Here we search 14 crystals with the Heusler structure for a linear thermal expansion coefficient at 300 K of 10 ×10⁻⁶/K within 1 ×10⁻⁶/K. We run PET-OMAD-S calculations in UPET 0.3.1, one candidate after the other. Earlier calculations provide the Debye temperature for all candidates, listed here.

```
candidate	elastic Debye temperature (K)
HfAlNi2	308.6
VInFe2	421.6
HfZnCu2	252.8
Sc2NiPd	327.2
RuWGe2	296.9
LiAl2Pd	417.0
YInAg2	212.9
LiAlAu2	236.4
TiNbMo2	269.9
TiAlNi2	457.9
ZrAlNi2	320.5
LuInPd2	211.5
LiIn2Ir	246.8
AlGaCo2	497.2
```

Earlier results for crystals with the Heusler structure suggest a trend: a higher Debye temperature usually comes with a smaller linear thermal expansion coefficient at 300 K. The choice of candidates follows this trend.

1. Our first calculation is for ZrAlNi2, with a result of 13 ×10⁻⁶/K.
2. That is too high, so we turn to a crystal with a higher Debye temperature: VInFe2, with 421.6 K. It gives 10 ×10⁻⁶/K.

This crystal meets the target of 10 ×10⁻⁶/K within the tolerance, so it is the one we were looking for. The search took two runs.